The question was which of 10 crystals of space group Cmcm had a minimum direct gap of 2.21 eV, within 0.20 eV. We calculated the minimum direct gap one candidate at a time, with HSE06@PBE in GPAW. The geometries came from an earlier relaxation with PBEsol.

The table below lists the known mean atomic mass of each candidate.

| candidate | mean atomic mass (u) |
|---|---|
| Cs2PbO3 | 87 |
| InCl | 75 |
| LiH2BrO | 21 |
| NaH2IO2 | 31 |
| NaIO2F2 | 37 |
| Na2SO4 | 20 |
| TlAg2I3 | 133 |
| MgZnHF3 | 25 |
| CsAuO2 | 90 |
| Ag2SiO3 | 49 |

We relied on a trend seen in crystals of space group Cmcm. Where the mean atomic mass was higher, the minimum direct gap was mostly smaller. The next candidate was picked on that basis.

1. InCl was calculated first. The minimum direct gap was 1.53 eV.
2. The result was below the target. We chose Ag2SiO3, whose mean atomic mass was lower at 49 u. It gave 2.33 eV.

That result lay within the tolerance. This was the crystal looked for, found after two runs.